Calculations with PET-OMat-S+D3(BJ) in UPET determine at which strain along [001] under uniaxial stress the transverse strain of Cs2MnS2 (Ibam) reaches 0.51 %, to within 0.05 %. No setting other than -2, -1, +1 and +2 % can be run.

The first run, at -1 %, gives 0.25 %. So far the result is too low. Because a crystal that is stretched in one direction usually shrinks across it, the search moves to -2 %. The result there is 0.50 %. This matches the target within the tolerance. The search ends here, after two runs.